This search targets a minimum direct gap of 3.49 eV (within 0.01 eV) for TiO2 (P6_222), varying the biaxial strain in the (10-10) plane. All runs use optB88-vdW in CP2K 2026.2. Runs can be performed at -2, -1, 0, +1 and +2 %, but not at any intermediate setting.

Our first run is at 0 % and gives 3.44 eV. The value is below the target. A second run at −1 % is needed to find the direction, and gives 3.49 eV. That result meets the target of 3.49 eV within the tolerance, and we stop after two runs.